We search 8 crystals of space group P-6m2 that contain phosphorus for a Fermi velocity of 3.1 ×10⁵ m/s within 0.1 ×10⁵ m/s, running rev-vdW-DF2 in VASP 6.6.1 on one candidate after another.

The following table gives the mean atomic mass of every candidate.

| candidate | mean atomic mass (u) |
|---|---|
| TiBPN | 26 |
| FeBPN | 28 |
| HgSnPN | 91 |
| AlP | 29 |
| RuBPN | 39 |
| InBP2 | 47 |
| In2PN | 69 |
| BeSiP2 | 25 |

The choice draws on earlier results for crystals of space group P-6m2 that contain phosphorus: where the mean atomic mass is higher, the Fermi velocity is mostly lower. Starting with FeBPN, we obtain 3.4 ×10⁵ m/s. That is too high, so the next candidate has a higher mean atomic mass: AlP, at 29 u. It gives 4.0 ×10⁵ m/s. The result for AlP moves away from the target, against the rule of thumb, so mean atomic mass is not the only factor. The search continues. To bring the value down, we pick a crystal with a higher mean atomic mass, InBP2 at 47 u. It gives 3.0 ×10⁵ m/s. This crystal fits the target of 3.1 ×10⁵ m/s, and the search stops here.